The aim is to identify one of 13 crystals of space group P-4 with a band gap of 4.91 eV, accurate to 0.20 eV, and PBE calculations in VASP 6.6.1 are carried out candidate by candidate.

Earlier calculations provide the mean nearest-neighbour distance for every candidate, as summarised below.

| candidate | mean nearest-neighbour distance (Å) |
|---|---|
| Pd8SbI | 2.61 |
| InTlCu2Se2S2 | 2.42 |
| Na6AsPSe8 | 2.57 |
| Al3Ga3In2N8 | 1.96 |
| NaLiI6O16 | 1.89 |
| HfSi3O8 | 1.65 |
| Pt8PI | 2.44 |
| In2CuAgSe2S2 | 2.46 |
| Y4AlGa3N8 | 2.05 |
| AlGa3In4N8 | 2.01 |
| Si3GeO8 | 1.64 |
| TiSi3O8 | 1.64 |
| HfSi2SnO8 | 1.69 |

The choice of candidates was guided by earlier results for crystals of space group P-4, in which a larger mean nearest-neighbour distance is mostly accompanied by a smaller band gap.

1. In2CuAgSe2S2 is taken as the first candidate and yields 0.00 eV.
2. The value lies below the target, which points to a candidate whose mean nearest-neighbour distance is smaller. For Si3GeO8, with 1.64 Å, the result is 5.03 eV.

This value matches the target of 4.91 eV within the tolerance, so this crystal is the one sought.